The task is to find the biaxial strain in the (0001) plane at which TiSn2Se3S3 (P3m1) has a volume per atom of 22.801 Å³, give or take 0.030 Å³. We use rev-vdW-DF2 in Quantum ESPRESSO and try one setting after another. Only -2.4, -1.6, -0.8 and 0 % are available as settings for the runs, and any answer must be chosen from among them.

A first run at 0 % gives us 23.267 Å³. Since the result so far is too high and since stretching a crystal usually gives it more volume, the sensible next step is -0.8 %. Running it gives 23.041 Å³.

A linear estimate from the last two runs points to roughly -1.65 %. The nearest setting we can use is -1.6 %, which gives 22.807 Å³. That result is close enough to the target, 22.801 Å³, and the search ends after three runs.